# On the pressure required for a given mean nearest-neighbour distance of WS2 (P6_3/mmc)

The question considered here is which pressure gives WS2 (P6_3/mmc) a mean nearest-neighbour distance of 2.410 Å, to within 0.001 Å. It is answered with rev-vdW-DF2 calculations carried out in Quantum ESPRESSO. The set of settings at which calculations were possible is limited to 0, 2, 4 and 6 GPa.

The search begins at 0 GPa, where the value obtained is 2.417 Å. The search has so far produced a value that is too high. As pressure usually brings the atoms closer together, the next run is made at 2 GPa, which returns 2.411 Å. Since this agrees with the target of 2.410 Å to within the tolerance, the search concludes after two runs.